The biaxial strain in the (110) plane is varied until the Fermi velocity of TiCu (P4/nmm) equals 4.086 ×10⁵ m/s to within 0.006 ×10⁵ m/s. Each run is a calculation with PBE in CP2K 2026.2. All calculations were performed on structures that had been relaxed beforehand with PBEsol. Calculations are available only at the following settings: -3.6, -2.4, -1.2 and 0 %.

Starting at 0 %, the value obtained is 3.964 ×10⁵ m/s. At the extreme setting used first, the computed value is too low. The remaining settings lie on a single side, and -1.2 % is taken next. It gives 3.970 ×10⁵ m/s. Since the previous step moved toward the target without reaching it, the setting is advanced to -3.6 %, where the result is 4.090 ×10⁵ m/s. This result is within the tolerance, and the search ends after three runs. From the runs on either side, the setting that gives exactly 4.086 ×10⁵ m/s is estimated by interpolation to be about -3.52 %.